The aim is to find the strain along [010] under uniaxial stress at which the volume per atom of Mg2PN3 (Cmc2_1) reaches 10.721 Å³, within 0.008 Å³. Calculations with PBEsol in VASP 6.6.1 are used to answer this. Calculations are available only at -2.4, -1.2, 0, +1.2 and +2.4 %, so the question can be answered only for these settings.

For the first run, at 0 %, the value obtained is 10.806 Å³.

As the result is too high and stretching a crystal usually gives it more volume, the search moves to −2.4 %. That run gives 10.724 Å³. With this value inside the tolerance, no further runs are needed.